For Ta3Nb3Ge2 (R32), the aim is a transverse strain of 0.29 % within 0.06 %, reached by varying the strain along [0001] under uniaxial stress. The runs use PBEsol in GPAW 26.7.0. Calculations are available only at the settings -1.5, -0.75, +0.75 and +1.5 %.

The opening run is made at +0.75 % and gives −0.27 %.

The value obtained so far is too low. Since a crystal that is stretched in one direction usually shrinks across it, the next run uses −1.5 %, which gives 0.57 %.

A linear estimate from the last two results places the target near −0.75 %. The closest setting available, −0.75 %, yields 0.28 %.

This is within the tolerance, and the search ends after three runs.